Which thickness of a film with (110) faces gives In2PN (Pmc2_1) an electron affinity of 4.757 eV? We accept results within 0.030 eV. The calculations use the unnamed code with r2SCAN+D4. The crystal structures were relaxed beforehand with PBEsol. Only a fixed set of settings can be used. These are 6.6, 10, 13.3 and 16.6 Å.

The first setting is 13.3 Å. It gives 4.652 eV. This is too low. One run does not show which way to go, so we try 16.6 Å. It gives 4.754 eV. The value matches 4.757 eV within the tolerance, and no further run is needed.